The target was a density of states near the Fermi level of 0.317 states/eV per atom, within 0.010 states/eV per atom, among 11 crystals that contain lead. Calculations used PBE in VASP, one candidate at a time. The calculations used structures relaxed beforehand with r2SCAN. Each candidate's mean atomic mass was available in advance and is tabulated here.

| candidate | structure | mean atomic mass (u) |
|---|---|---|
| SiGe2PbN4 | I-4 | 54.6 |
| SrNb2PbO6 | P4/mmm | 57.7 |
| Ge5Pb3 | Pm | 123.1 |
| AgAuPb3 | C2 | 185.3 |
| BePbTeC | I2_12_12_1 | 89.0 |
| Cd2SnPbS4 | Cmmm | 84.9 |
| Hg2SnPbS4 | Cmmm | 106.9 |
| Si5Pb3 | Pmm2 | 95.3 |
| Cd3PbS4 | Pm-3m | 84.1 |
| Si3Ge2PbC2 | Amm2 | 57.6 |
| GeSnPb3 | Cm | 162.6 |

The choice of candidates followed a trend seen in earlier results for crystals that contain lead: where the mean atomic mass was higher, the density of states near the Fermi level was mostly higher as well.

Candidate 1, Hg2SnPbS4, gave a density of states near the Fermi level of 0.251 states/eV per atom.

Since the value fell short of the target, Ge5Pb3 was chosen for its higher mean atomic mass of 123.1 u. Its result was 0.312 states/eV per atom.

This was the crystal sought, and the search for 0.317 states/eV per atom ended after two runs.